Sought here is the strain along [100] under uniaxial stress at which SnO2 (rutile) attains a uniaxial stress of 0.93 GPa, within 0.20 GPa, as calculated with r2SCAN in VASP. Runs are restricted to -1.5, -0.75, +0.75 and +1.5 %, and no intermediate settings can be computed.

The first run, at −0.75 %, gives −1.00 GPa.

It is known that more stretching needs more tensile stress. As the current value is too low, the next setting is +0.75 %, and it gives 1.04 GPa.

Since the result falls within the tolerance of the target, the search ends.

For exactly 0.93 GPa, interpolation between the runs suggests a setting of about +0.669 %.